At which share of In replaced by Al does the Poisson's ratio of InP (zinc blende) reach 0.3095, within 0.0040? Answered by GFN1-xTB calculations in tblite. Choice of setting is restricted to 0, 50, 75 and 100 %.

The first setting, 100 %, gives 0.2616.
With the first run at an end of the range and its value too low, only one direction is left. Running 50 % gives 0.3207.
Target between 50 % and 100 %, so a run at 75 %: 0.3099.
75 % meets the target: 0.3099, against 0.3095, after three runs.
For exactly 0.3095, interpolation between runs gives about 75.2 %.

All runs above are tabulated here in order of execution.

\begin{tabular}{lr}
\hline
share replaced (\%) & Poisson's ratio \\
\hline
100 & 0.2616 \\
50 & 0.3207 \\
75 & 0.3099 \\
\hline
\end{tabular}